## Adjusting biaxial strain in the (0001) plane to reach a target density in ZrTiSe2S2 (P3m1)

Target for this search: a density of 4.82 g/cm³ for ZrTiSe2S2 (P3m1), within 0.01 g/cm³, set by choosing the biaxial strain in the (0001) plane. The runs are done with PBE+D3(BJ) in GPAW. At present, the calculations can be carried out at -3, -2, -1 and 0 % only.

At 0 %, the first result is 4.74 g/cm³. So far the result is too low. It is known that stretching a crystal usually lowers its density. Following this, the search moves to -2 % and obtains 4.87 g/cm³.

A straight line through the last two runs reaches the target at about -1.2 %. The nearest available setting is -1 %, which gives 4.80 g/cm³. At this point the search stops with no setting inside the tolerance. For the neighbours -2 % and -1 % the results enclose 4.82 g/cm³, and the nearer one is -1 %, with 4.80 g/cm³. Drawing a straight line between the two results gives about -1.3 % for the target.